This search determines the biaxial strain in the (010) plane that gives Mg6ZnCdO8 (P2/m) a band gap of 4.826 eV within 0.010 eV. Each run is a GLLB-SC calculation in GPAW. Geometries come from a prior relaxation with r2SCAN. The available settings are limited to 0, +0.5, +1 and +1.5 %.

A first run at 0 % yields 5.037 eV. The first run used the setting at one end of the range. Its value was too high. Only settings on one side are left, so +0.5 % is next. It gives 4.992 eV. The last step went the right way but not far enough, so the next run is at +1 %. It gives 4.916 eV. A straight line through the last two runs reaches the target at about +1.59 %. The nearest available setting is +1.5 %, which gives 4.830 eV. The result lies close enough to the target of 4.826 eV, so no further run is needed.